## Search over share of Te replaced by Se for a target volume per atom in CdTe (zinc blende)

Calculations with r2SCAN in the unnamed code were used to determine at which share of Te replaced by Se the volume per atom of CdTe (zinc blende) comes to 35.049 Å³, within 0.300 Å³. Runs are available at 0, 25, 50, 75 and 100 % and at no other settings, which means the setting in question can only be one of these.

The initial run is made at 25 % and gives 33.576 Å³. Being too low, this value calls for a second run to settle the direction, made at 75 % and giving 30.375 Å³. A straight line through the last two runs reaches the target at about 2 %, so the nearest available setting, 0 %, is taken next and gives 35.252 Å³. This lies within the tolerance, so the search ends here after three runs.